We look for the biaxial strain in the (100) plane at which ZrTiPb2O6 (Pmm2) has a density of 7.859 g/cm³, within 0.010 g/cm³, and run PBEsol calculations in GPAW to find it. Runs exist only at the following settings: -1, -0.5, 0, +0.5 and +1 %.

At 0 %, the first calculation yields 7.965 g/cm³.

Because the value is too high and stretching a crystal usually lowers its density, the search chooses +0.5 % next. That run returns 7.914 g/cm³.

Drawing a straight line through the last two results, we expect the target at about +1.04 %. The run at +1 %, the nearest option, yields 7.865 g/cm³.

This lies within the tolerance, so the search stops.